The aim was to find the biaxial strain in the (100) plane that brings the strain normal to the plane of Ba2HfS4 (I4/mmm) to -0.293 %, within 0.070 %. The calculations used PBE in ABINIT. Only the settings -1.5, -0.75, +0.75 and +1.5 % can be computed.

The initial run at -1.5 % resulted in 0.704 %. So far the result is too high. It is known that a crystal that is stretched in a plane usually gets thinner across it. The search therefore moves to -0.75 %. There the value is 0.344 %. From the last two runs, a linear estimate puts the target at about +0.58 %. The run at the nearest setting, +0.75 %, yielded -0.327 %. This lies within the tolerance of the target value. No further runs are needed.